We want to find the share of P replaced by As at which B2PN (R3m) has a mean nearest-neighbour distance of 1.713 Å, allowing 0.002 Å either way. Each run is a calculation with PBEsol in VASP. Runs are available at 0, 25, 50, 75 and 100 % and at no other settings.

A first calculation at 0 % yields 1.684 Å.

The value from the first run, made at the end of the range, is too low. The remaining settings all lie on one side, so 25 % comes next. It yields 1.688 Å.

That was a step the right way but too small. Going on to 50 % gives 1.695 Å.

The last step went the right way but not far enough, so we go further, to 100 %. This gives 1.714 Å.

This result is close enough to the target, so the search stops after four runs.